Search among crystals that contain silicon for a target minimum direct gap

To identify which of 12 crystals that contain silicon had a minimum direct gap of 5.521 eV within 0.200 eV, the candidates were calculated individually with r2SCAN in VASP. Structural relaxation had been carried out separately, with PBEsol, prior to these calculations.

The following table gives the mean atomic mass of each candidate, which was known before the search began.

\begin{tabular}{lrr}
\hline
candidate & structure & mean atomic mass (u) \\
\hline
ZrSi3O8 & P3m1 & 25.3 \\
Li2SiO3 & Cmc2\_1 & 15.0 \\
Si3Sn & Fmm2 & 50.7 \\
Si3SnO8 & Cmmm & 27.6 \\
HfSi3O8 & P3m1 & 32.6 \\
Si4Ge & C2 & 37.0 \\
SiGeSn2O8 & I-4 & 38.8 \\
Cd2SiSnO6 & R3 & 46.8 \\
Si7Ge5 & P3m1 & 46.6 \\
HfZn2SiO6 & R3 & 43.3 \\
La2Si3N4O3 & P-42\_1m & 38.8 \\
Si3Ge5 & Pm & 55.9 \\
\hline
\end{tabular}

Earlier work on crystals that contain silicon had shown a general tendency for a higher mean atomic mass to accompany a smaller minimum direct gap, and the search followed this tendency. The search began with Si7Ge5, which gave a minimum direct gap of 0.762 eV. As the value fell short of the target, the next candidate was Li2SiO3, whose mean atomic mass was lower at 15.0 u. The result was 6.303 eV. The value lay above the target, so the search moved to a higher mean atomic mass. For ZrSi3O8, with 25.3 u, the calculation gave 5.067 eV. After three runs, the search was closed without a result. The rule that guided it, applied to the values already obtained, called for a mean atomic mass between 15.0 u and 25.3 u. No candidate that remained untried fell within these bounds, and the nearest value found was 5.067 eV, for ZrSi3O8.